Search over share of Cd replaced by Sb for the target distance to the site's neighbours of CdCl2 (sheet)

This search looks for the share of Cd replaced by Sb at which the distance to the site's neighbours of CdCl2 (sheet) comes to 2.691 Å, within 0.010 Å, using MACE-MPA-0 in MACE 0.3.16. We can run calculations only at 0, 8.33, 14.29 and 25 %.

A first run at 8.33 % returns 2.738 Å. The value lies above the target. A single run gives no direction, so we try 14.29 % next and obtain 2.757 Å. The direction of the last step is wrong. A run on the other side, at 0 %, yields 2.694 Å. The target of 2.691 Å is met within the tolerance, so no further run is needed.